Using PBE in GPAW, we will search for the pressure at which the lattice parameter a of Ti2SiGe (Pmmm) comes to 3.57 Å, allowing a deviation of 0.01 Å. In this tutorial, the only settings we can run are 0, 5, 10 and 15 GPa.

Starting at 0 GPa, the result is 3.67 Å. So far the value is too high. Since pressure usually shortens the lattice parameters, the next setting should lie on the side this points to, so we try 10 GPa. It gives 3.60 Å. A straight line through the last two runs reaches the target at about 14.3 GPa. The nearest available setting is 15 GPa, which gives 3.57 Å. We are now within the tolerance, which ends the search after three runs.

For reference, here are all the runs from this walkthrough, listed in the order they were carried out.

```json
[
  {"pressure (GPa)": 0, "a (Å)": 3.67},
  {"pressure (GPa)": 10, "a (Å)": 3.60},
  {"pressure (GPa)": 15, "a (Å)": 3.57}
]
```